# A crystal with a wanted minimum direct gap among crystals that contain sulfur

Among 10 crystals that contain sulfur, we search for one with a minimum direct gap of 2.805 eV within 0.040 eV, calculating each candidate separately with PBE0@PBE in GPAW. Before these calculations, all structures were relaxed with a different method, r2SCAN+D3(BJ).

The table gives the known mean atomic mass of the candidates.

```
candidate,structure,mean atomic mass (u)
SnSeS,C2/m,76.6
HfPtSe2S2,Pm,99.3
W4SeS7,Cm,86.6
Mg3Bi2S2Cl8,C2/m,55.9
Sb2Te2S,Cm,106.2
ZrPtS4,P2/m,69.1
In6Se5S,Cm,93.0
In2SeS,P-6m2,85.2
Ga8Te3Se3S2,Pm,77.6
Zr2Hf3SeS9,Cm,72.4
```

For crystals that contain sulfur, a higher mean atomic mass mostly goes with a smaller minimum direct gap, as earlier results show. We use this to choose.

To start, we take In6Se5S, which gives 1.717 eV.

Too low, then. Next is ZrPtS4, whose mean atomic mass of 69.1 u is lower, and it yields 2.486 eV.

From a linear estimate, the target corresponds to a mean atomic mass near 59.2 u. The closest remaining crystal is Mg3Bi2S2Cl8, at 55.9 u, and its result is 3.767 eV.

Here the search ends without a result. By the rule that guided it and the outcome of the three runs, the wanted mean atomic mass lies between 55.9 u and 69.1 u. Since none of the untried candidates falls in that interval, there is nothing left to compute. The closest value obtained was 2.486 eV, for ZrPtS4.